Locating the pressure at which Ge2Sn4Te3Se3 (P2/m) attains a given lattice parameter b

To establish the pressure that gives Ge2Sn4Te3Se3 (P2/m) a lattice parameter b of 4.2695 Å (tolerance 0.0050 Å), a series of PBEsol calculations was performed with CP2K. Runs are available at 0, 1, 2 and 4 GPa and at no other settings.

The first run was performed at 0 GPa and gave 4.2920 Å. The next setting, 2 GPa, was selected on physical grounds: the value so far was too high, and pressure usually shortens the lattice parameters. This run gave 4.2437 Å. A linear estimate based on the last two runs places the target near 0.9 GPa. We therefore calculated at 1 GPa, the closest available setting, and obtained 4.2663 Å. With this value inside the tolerance, the search was concluded.